**Band gap of Sc4GeTe7 (P-3m1) as a function of biaxial strain in the (0001) plane**

Calculations with rev-vdW-DF2 in VASP 6.6.1 were run to find the biaxial strain in the (0001) plane that brings the band gap of Sc4GeTe7 (P-3m1) to 0.29 eV, within 0.01 eV. Runs are restricted to -1.6, -0.8, 0, +0.8 and +1.6 %, and no intermediate settings can be computed.

At 0 %, the first run gives 0.39 eV. One run leaves the direction open, and the value is too high. The second run, at -0.8 %, gives 0.35 eV.

According to a straight line through the last two runs, about -2.00 % should meet the target. The run at -1.6 %, the closest setting, gives 0.29 eV. That is close enough to 0.29 eV, so the search stops after three runs.